An elastic constant C11 of 178 GPa, within 9 GPa, is the target for a search among 12 crystals of four elements. Each candidate is calculated in turn with MACE-MPA-0 in MACE. Listed below is the formation energy of every candidate, as known from earlier calculations.

\begin{tabular}{lrr}
\hline
candidate & structure & formation energy (eV/atom) \\
\hline
Mg3Hg5SeS7 & P3m1 & -0.615 \\
Cs2Zn3N2O & P6/mmm & -0.054 \\
RbYHf2O6 & P4/mmm & -3.305 \\
Cu2Ag2Au3Sn2 & P3m1 & -0.006 \\
MgHgSi2S6 & R3 & -0.522 \\
Sr2HgOsO6 & Fm-3m & -1.684 \\
Al4FeHgS8 & F-43m & -0.797 \\
HfAl2SnO6 & P4/mmm & -2.596 \\
CoNiPtSi6 & I4mm & -0.416 \\
La2GaAgAu4 & R-3m & -0.628 \\
Ba2AlOsO6 & Fm-3m & -2.377 \\
SrCaCu2O4 & P4/mmm & -1.883 \\
\hline
\end{tabular}

For crystals of four elements, earlier results indicate that the elastic constant C11 is mostly lower where the formation energy is higher. Candidates are chosen accordingly.

Calculation of the first candidate, HfAl2SnO6, yields 315 GPa. As the last value lies above the target, Al4FeHgS8, with a higher formation energy of -0.797 eV/atom, follows. It yields 108 GPa. A straight-line estimate through the last two results gives a formation energy of about -1.405 eV/atom. The nearest remaining candidate, Sr2HgOsO6 at -1.684 eV/atom, yields 180 GPa. The crystal sought is thereby found, and no further candidates are examined.